This section asks what pressure brings the lattice parameter a of SiGe2 (C2/m) to 13.1563 Å. A tolerance of 0.0200 Å applies, and the calculations use PBE in GPAW 26.7.0. Runs can be carried out at 0, 2, 4 and 8 GPa, and at no other setting.

At 0 GPa, the first calculation gives 13.2657 Å. Because pressure usually shortens the lattice parameters, the search can respond to a value that is too high in a definite way. It continues with 2 GPa. That run gives 13.1467 Å. This meets the target of 13.1563 Å within the tolerance. Two runs were needed in total.